At which thickness of a film with (110) faces does the band gap of GaAlN2 (P4/mmm) come to 0.416 eV, within 0.020 eV? This question is addressed by PBEsol calculations performed with VASP. The settings considered here are limited to 6.2, 10.3, 14.5 and 18.6 Å.

A first run is performed at 18.6 Å and gives 0.751 eV.
With the extreme setting yielding an excessive value in the first run, the remaining candidates all lie on a single side. The subsequent calculation at 14.5 Å returns 0.732 eV.
The last step moved in the right direction but not far enough, so the next run is at 10.3 Å, further along. It gives 0.663 eV.
Although the last step approached the target, it fell short, so a run further on, at 6.2 Å, is made. This yields 0.427 eV.
This value meets the target within the tolerance, and no further calculations are required.

For reference, the complete set of runs is given below in order of execution.

| thickness (Å) | band gap (eV) |
|---|---|
| 18.6 | 0.751 |
| 14.5 | 0.732 |
| 10.3 | 0.663 |
| 6.2 | 0.427 |